# Searching crystals of four elements for a chosen maximum zone-centre phonon frequency without LO shift

We have 12 crystals of four elements and want one with a maximum zone-centre phonon frequency without LO shift of 285 cm⁻¹, within 20 cm⁻¹. The maximum zone-centre phonon frequency without LO shift is calculated for one candidate at a time, with PBE using GPAW. For each candidate we already know the mean atomic mass, as the following table shows.

```
candidate           mean atomic mass (u)
AlPbAsSe (P4/mmm)                   97.0
Hg4TeSe2S (P3m1)                   140.0
Al2CuAgS4 (I-4)                     44.2
TiGe2SnO6 (P4/mmm)                  40.8
RbSrIBr2 (P4/mmm)                   92.0
AlInBiAs (Pmm2)                    106.4
MgZn2Se2S (P-3m1)                   57.5
AlGaPN (P3m1)                       35.4
Cd2HgTe2Se (I-4m2)                 126.6
CaHfSO2 (P4/mmm)                    56.5
Si2GeSnC2 (P3m1)                    45.3
TiGe2SnO6 (R3m)                     40.8
```

In earlier results for crystals of four elements, the mean atomic mass and the maximum zone-centre phonon frequency without LO shift have mostly moved in opposite directions, so that a higher mean atomic mass usually means a lower maximum zone-centre phonon frequency without LO shift. We follow this pattern when choosing the next candidate.

The first candidate is Hg4TeSe2S, with a maximum zone-centre phonon frequency without LO shift of 229 cm⁻¹. Below the target: a lower mean atomic mass is needed, and Cd2HgTe2Se, at 126.6 u, gives 154 cm⁻¹. With Cd2HgTe2Se, the value moved away from the target rather than towards it. The mean atomic mass alone does not decide the outcome, so the search goes on. As the value falls short of the target, a crystal with a lower mean atomic mass is chosen next. This is AlInBiAs, at 106.4 u, and the result is 301 cm⁻¹. That is close enough to 285 cm⁻¹, and the search ends with this crystal.